Worked exercise: setting the volume per atom of AlBPN (P3m1) through the strain along [11-20] under uniaxial stress

For AlBPN (P3m1), the question was which strain along [11-20] under uniaxial stress would bring the volume per atom to 11.334 Å³, within 0.008 Å³. Runs with LDA in SIESTA were made to settle it. The available settings were -1, -0.5, 0, +0.5 and +1 %, and no calculations were made between or beyond them.

A first run was made at 0 %. It gave 11.255 Å³. Given a value that was too low, and given that stretching a crystal usually gives it more volume, the search moved to +1 %. The calculation returned 11.330 Å³. This was within the tolerance of the target, and the search ended after two runs.